The aim is to find the share of Sb replaced by As at which GaInSb2 (R3m) has a lattice parameter b of 4.3429 Å, within 0.0300 Å. The lattice parameter b is calculated with PET-MAD-S 1.6 in UPET. Runs are possible only at the following settings: 0, 16.7, 66.7, 83.3 and 100 %.

The first run, at 83.3 %, gives 4.2196 Å. Since the value is too low and its dependence on the setting is not yet known, a second run is made at 66.7 %. It gives 4.2674 Å. The last two runs define a straight line that meets the target at about 40 %. At 16.7 %, the nearest setting available, the result is 4.4300 Å. Between 16.7 % and 66.7 % there is no further setting, and the target of 4.3429 Å lies between their two results. Neither result is within the tolerance. The best available result is 4.2674 Å for 66.7 %. A straight line through both results crosses 4.3429 Å at about 43 %.